Controlling the minimum direct gap of Cs2AgSbCl6 (Fm-3m) through the pressure

Calculations with r2SCAN in GPAW 26.7.0 were used to establish the pressure at which Cs2AgSbCl6 (Fm-3m) attained a minimum direct gap of 2.60 eV, with a tolerance of 0.01 eV. The grid of settings comprised 0, 2, 4 and 6 GPa only.

A first calculation was made at 0 GPa and gave 2.66 eV.

The starting run was made at the end of the available range, and its value was too high. Only settings on one side were left, and 4 GPa was tried next. It gave 2.59 eV. This agreed with the target of 2.60 eV within the tolerance, and no more runs were needed after two runs.